I searched for the pressure at which the calculated Young's modulus of Mg2Si (antifluorite) equals 109.57 GPa within 1.00 GPa. All runs used PBEsol in Quantum ESPRESSO 7.5. Only a fixed set of settings could be run, namely 0, 2, 4 and 6 GPa.

My first calculation was made at 4 GPa and gave 126.71 GPa. The result lay above the target, and with only one run the direction was unclear. A run at 6 GPa gave 133.90 GPa. A straight line through the last two runs reaches the target at about -0.8 GPa. The nearest available setting is 0 GPa, and it gave 109.65 GPa. The result meets the target of 109.57 GPa within the tolerance, which ended the search after three runs.